## Which of the crystals of space group I4mm has the wanted formation energy

Among 11 crystals of space group I4mm, one is wanted with a formation energy of -0.5939 eV/atom, give or take 0.0800 eV/atom. The formation energy comes from r2SCAN+rVV10 calculations in the unnamed plane-wave code, run for one candidate at a time. The mean nearest-neighbour distance of each candidate comes from earlier calculations and is collected in the following table.

| candidate | mean nearest-neighbour distance (Å) |
|---|---|
| MgCdPb2O4 | 2.1745 |
| BaSrCa2Sb2O | 2.7944 |
| BaTi2PbO6 | 2.0387 |
| ZrTiPb2O6 | 2.0476 |
| SrPb3O4 | 2.3217 |
| SnPbTeO2 | 2.4172 |
| BaTa2Al2Pb3O12 | 2.0906 |
| SrRhGe3 | 2.6030 |
| SnPb2SeS2 | 2.9148 |
| SnPb3O4 | 2.2359 |
| CdGePb2O4 | 2.1933 |

Earlier results for crystals of space group I4mm show that those with a larger mean nearest-neighbour distance mostly have a higher formation energy, which helps guide the choice.

A first calculation for SnPbTeO2 yields a formation energy of -1.0211 eV/atom.

Too low. Moving to a larger mean nearest-neighbour distance, the next choice is SrRhGe3 (2.6030 Å), which yields -0.6216 eV/atom.

The result falls within the tolerance, so this crystal is the answer and no more candidates need checking.